Fermi velocity of crystals that contain lithium: selection of a candidate

Among 13 crystals that contain lithium, one with a Fermi velocity of 7.671 ×10⁵ m/s within 0.300 ×10⁵ m/s is sought. Each candidate is calculated separately using PBEsol in Quantum ESPRESSO. Known values of mean atomic mass for each candidate are given in the table.

| candidate | mean atomic mass (u) |
|---|---|
| CaLi2 (I4/mmm) | 17.99 |
| Li2CuSb (Heusler) | 49.80 |
| LiCd2Ge (F-43m) | 76.10 |
| LiC (P6_3/mmc) | 9.48 |
| LiSbS2 (Pmmm) | 48.21 |
| LiVSO (R3m) | 26.49 |
| LiInPt2 (P4/mmm) | 127.98 |
| LiNb (CsCl type) | 49.92 |
| LiIn (CsCl type) | 60.88 |
| Li2AgGe (F-43m) | 48.59 |
| LiLaAg2 (P4/mmm) | 90.40 |
| LiIn2Pd (Heusler) | 85.75 |
| LiFeO2 (R-3m) | 23.70 |

The choice was guided by earlier results for crystals that contain lithium, in which a higher mean atomic mass mostly comes with a higher Fermi velocity.

1. The first candidate is LiFeO2, with a Fermi velocity of 0.511 ×10⁵ m/s.
2. The value is below the target, and LiLaAg2, with a higher mean atomic mass of 90.40 u, is tried next. It gives 5.268 ×10⁵ m/s.
3. From the last two results, a linear estimate gives roughly 124.09 u for the mean atomic mass. The candidate left that comes nearest is LiInPt2 (127.98 u). It gives 8.057 ×10⁵ m/s.

Based on the results and the rule used to guide the search, the crystal sought should have a mean atomic mass between 90.40 u and 127.98 u. None of the remaining candidates falls within these limits, so the search was stopped. The nearest value came from LiInPt2 (8.057 ×10⁵ m/s).